Dependence of the volume per atom of Ba3In2O6 (I4/mmm) on biaxial strain in the (001) plane

This experiment determines, with SCAN in VASP 6.6.1, the biaxial strain in the (001) plane at which Ba3In2O6 (I4/mmm) has a volume per atom within 0.02 Å³ of 17.14 Å³. The available settings are limited to -2.4, -1.6, -0.8 and 0 %, and each run uses one of these.

Run 1, at 0 %, gives 17.31 Å³. At this stage the result is too high, and stretching a crystal usually gives it more volume. Setting -1.6 % is therefore run next. It gives 16.99 Å³. Drawing a straight line through the two latest results puts the target near -0.85 %, so the next run is at -0.8 %. It gives 17.14 Å³. This is within the tolerance, and the search ends.

Each of the runs described is set out in the table that follows, in the order performed.

```
strain (%)	volume per atom (Å³)
0	17.31
-1.6	16.99
-0.8	17.14
```